For Zr2HfNb2N5 (I4mm), we want the pressure at which its mean nearest-neighbour distance equals 2.18 Å within 0.01 Å. Runs with MS2 in VASP settle this. The settings available for the runs were 0, 5, 10 and 20 GPa, and no others.

We start at 0 GPa, which gives 2.22 Å. The value so far is too high. Since pressure usually brings the atoms closer together, the next setting should lie on the side that corrects this, so we try 10 GPa, which gives 2.20 Å. The straight line through the last two points meets the target at roughly 20.0 GPa. At 20 GPa, the closest available setting, the result is 2.18 Å. That is close enough to the target of 2.18 Å, and the search stops after three runs.